Calculations with PBE0@PBE in GPAW were made one candidate at a time to find which of 10 films with (010) faces had an ionisation energy of 6.04 eV, with a tolerance of 0.10 eV. The calculations started from structures that had already been relaxed with PBEsol. The band gap of each candidate was known from earlier calculations and is listed in the following table.

| candidate | crystal structure | film | band gap (eV) |
|---|---|---|---|
| GaPN2O(010) | Cm | 13.2 Å | 5.171 |
| AlInAsP(010) | Pm | 6.1 Å | 1.643 |
| Ga3AsP2(010) | Cm | 5.8 Å | 1.634 |
| ZnCdSe2(010) | Cm | 8.3 Å | 3.344 |
| GeSnO4(010) | Cmmm | 9.8 Å | 3.162 |
| AlGa2AsP2(010) | Cm | 3.9 Å | 3.318 |
| Al2GaIn3As3P3(010) | Cm | 18.4 Å | 2.350 |
| AlGa2N3(010) | Immm | 4.2 Å | 3.162 |
| ZrO2(010) | Pnma | 3.4 Å | 7.111 |
| Zn4SeS3(010) | Cm | 9.6 Å | 4.331 |

Previous results had indicated that, among films with (010) faces, a larger band gap usually meant a higher ionisation energy, and candidates were chosen with this in view.

For GeSnO4(010), the first candidate, the ionisation energy was 8.90 eV. As the value was above the target, AlInAsP(010) was calculated next, having a smaller band gap, 1.643 eV. It gave 5.99 eV. The crystal examined last was accordingly the one being looked for.